To find the strain along [010] under uniaxial stress at which ZrHfO4 (Pmmn) has a band gap of 6.172 eV (within 0.007 eV), calculations were run with HSE06@PBE using GPAW. The calculations use structures that had first been relaxed with PBE. The settings covered by the runs are 0, +1, +2 and +3 %. No other settings can be checked with this data.

At +2 %, the first calculation gives 6.128 eV. The value is below the target, and a single run does not show the direction to take. A second run at 0 % gives 6.218 eV.

From a straight line through the last two points, the target lies at about +1.0 %. The run at +1 %, which is closest to that, gives 6.173 eV. The result is within the tolerance, so the search stops here.